The aim is to find the biaxial strain in the (010) plane at which TiTaSi4 (F222) has a volume per atom of 13.6 Å³ to within 0.1 Å³. Each run is a PBEsol calculation in GPAW. No settings other than -2, -1, 0, +1 and +2 % can be run.

A first calculation at 0 % returns 14.1 Å³.

The value so far is too high. Since stretching a crystal usually gives it more volume, the next run uses −1 %, which gives 13.9 Å³.

A straight line through the last two runs reaches the target at about −2.5 %. The nearest available setting is −2 %, which gives 13.6 Å³.

The tolerance is met, and the search concludes.